# Screening crystals that contain sulfur for a set band gap

The task: find, among 11 crystals that contain sulfur, a crystal whose band gap comes within 0.100 eV of 1.547 eV. GPAW computes one candidate after the other with PBEsol+D3. All calculations start from crystal structures that r2SCAN has already relaxed.

We already know the mean atomic mass for all candidates. Here are the values.

```
candidate	structure	mean atomic mass (u)
Al2CdS4	I-4	42
ZnBeS2	R3m	35
Mg3Zn3Se5S	Cm	58
Be2AlCuS4	I-42m	30
CdCu2SiS4	Ama2	49
ZnHgTeS	R3m	106
CdHgSeS	P222_1	106
ZnCdSeS	P3m1	72
Zn2PHS5	P-1	36
Be3Cd3SeS5	P3m1	50
Zn5Cd3S8	P3m1	58
```

In earlier results for crystals that contain sulfur, candidates whose mean atomic mass is higher mostly have a band gap that is smaller. This guides which one the search tries.

For Al2CdS4, the first candidate, the calculation returns 2.676 eV. Too high. We turn to ZnCdSeS, whose mean atomic mass is higher at 72 u, and obtain 0.672 eV. Since the value lies below the target, we choose Be3Cd3SeS5 for its lower mean atomic mass, 50 u. Its result is 1.527 eV. This crystal fits the target, and the search finishes after three runs.